Calculations with LAK in VASP 6.6.1 were used to find the biaxial strain in the (0001) plane at which GaBAs2 (R3m) has a volume per atom of 18.61 Å³, within 0.04 Å³. Runs can only be carried out at the following settings: -2.25, -1.5, -0.75 and 0 %.

At 0 %, the first run gave 18.87 Å³. So far the value is too high. The next setting, -1.5 %, was picked on the side indicated by the fact that stretching a crystal usually gives it more volume, and it gave 18.39 Å³. A straight line through the last two results gives about -0.81 % for the target. The nearest available setting is -0.75 %, which gave 18.63 Å³. The tolerance is met by this value, so the search was concluded.